The aim is to find the strain along [001] under uniaxial stress at which ZrHf3O8 (I-42m) has a volume per atom of 11.200 Å³ to within 0.010 Å³. Each run is a PBEsol calculation in GPAW. The accessible settings are limited to 0, +1, +2 and +3 %.

Starting from 0 % gives 10.945 Å³.

The current value is too low. It is known that stretching a crystal usually gives it more volume. Accordingly, +2 % comes next and yields 11.112 Å³.

By a linear estimate, the target lies at about +3.1 %. The next run uses +3 %, the nearest available, and gives 11.199 Å³.

With the result this close to 11.200 Å³, within the tolerance, no further runs are needed. The search took three runs.